On the biaxial strain in the (0001) plane required for a given volume per atom of TiTa2Nb3N6 (P3m1)

For TiTa2Nb3N6 (P3m1), the biaxial strain in the (0001) plane is sought at which the volume per atom comes to 10.37 Å³, within 0.03 Å³. Each run is a calculation with PET-MAD-S 1.6 in UPET. The set of settings at which calculations were possible is limited to -1.6, -0.8, 0, +0.8 and +1.6 %.

A first run is made at +1.6 %, giving 10.98 Å³.

The search has so far produced a value that is too high. As stretching a crystal usually gives it more volume, the next run is made at +0.8 %, which returns 10.83 Å³.

On a linear estimate from the last two points, the target should be reached at roughly -1.65 %. At -1.6 %, the nearest setting available, the calculation gives 10.38 Å³.

With this result inside the tolerance, the search is complete after three runs.